Calculations with r2SCAN in the unnamed code, done one candidate at a time, are used to find which of 10 films that contain oxygen has an ionisation energy of 6.207 eV within 0.060 eV.

Known values of the band gap from earlier calculations are collected for all candidates here.

\begin{tabular}{lrrr}
\hline
candidate & crystal structure & film & band gap (eV) \\
\hline
WSiO4(110) & I4\_1md & 4.3 Å & 0.90 \\
LaBiTeO2(100) & I4mm & 6.1 Å & 0.41 \\
Mg2ZnO3(11-20) & P-3m1 & 9.0 Å & 1.99 \\
Na2Be2O3(001) & P2\_1/c & 12.3 Å & 3.66 \\
LiAlO2(11-20) & R-3m & 5.6 Å & 4.22 \\
BaSrO2(11-20) & R-3m & 3.8 Å & 2.34 \\
RbBrO3(11-20) & R3m & 9.2 Å & 4.71 \\
LiSiNO(100) & Pca2\_1 & 7.9 Å & 4.09 \\
CdO(10-10) & wurtzite & 6.3 Å & 0.91 \\
Sr3Al2O6(101) & I4/mmm & 7.4 Å & 2.94 \\
\hline
\end{tabular}

Among films that contain oxygen, a larger band gap has mostly gone with a higher ionisation energy in earlier results, and the search uses this to choose. Starting with Mg2ZnO3(11-20) gives 4.938 eV. With the result too low, Na2Be2O3(001) is chosen for its larger band gap of 3.66 eV. It returns 4.844 eV. Na2Be2O3(001) does not follow the rule of thumb: its result lies further from the target. The band gap is only part of the picture. With the result too low, RbBrO3(11-20) is chosen for its larger band gap of 4.71 eV. It returns 6.931 eV. The last two points, taken on a straight line, suggest a band gap of about 4.35 eV. The best remaining match is LiAlO2(11-20), with 4.22 eV, and its result is 6.203 eV. This is the crystal the search was looking for, found after four runs.